The estimated Vickers hardness of 12 crystals that contain indium is calculated one by one with SevenNet-l3i5+D3(BJ) in SevenNet until one comes within 0.30 GPa of 3.29 GPa.

For each candidate, the bulk modulus is already known from earlier calculations and is given below.

| candidate | structure | bulk modulus (GPa) |
|---|---|---|
| Al2In3As3P2 | R3m | 63 |
| AlIn2Sb3 | P3m1 | 44 |
| Al3In5As4P4 | Cm | 62 |
| Al2GaInSbAs3 | Cm | 60 |
| GaIn4Sb5 | I-4 | 42 |
| AlGaIn6N8 | Pm | 141 |
| GaIn5Sb3As3 | Cm | 48 |
| AlGaIn2Sb4 | Cm | 44 |
| Al3In2P5 | R3m | 71 |
| GaIn3N4 | P-43m | 142 |
| GaInN2 | P3m1 | 146 |
| GaIn4N5 | I-4 | 140 |

The search is guided by earlier results for crystals that contain indium, in which those with a higher bulk modulus mostly also have a higher estimated Vickers hardness. The search starts with GaIn4Sb5, which gives an estimated Vickers hardness of 1.93 GPa. The result lies below the target. The next candidate therefore has a higher bulk modulus: Al2In3As3P2, at 63 GPa, which gives 4.50 GPa. The last two results, joined by a straight line, point to a bulk modulus of about 53 GPa. Running GaIn5Sb3As3 (48 GPa), the nearest remaining, gives 2.45 GPa. According to a straight line through the last two results, a bulk modulus of about 54 GPa should meet the target. The closest of the remaining crystals is Al2GaInSbAs3, with 60 GPa, which gives 3.70 GPa. Taken together, the results so far and the rule that guided the search place the bulk modulus of the wanted crystal between 48 GPa and 60 GPa. None of the candidates still untried falls within that interval, so the search ends here after four runs. The closest result was that of Al2GaInSbAs3, at 3.70 GPa.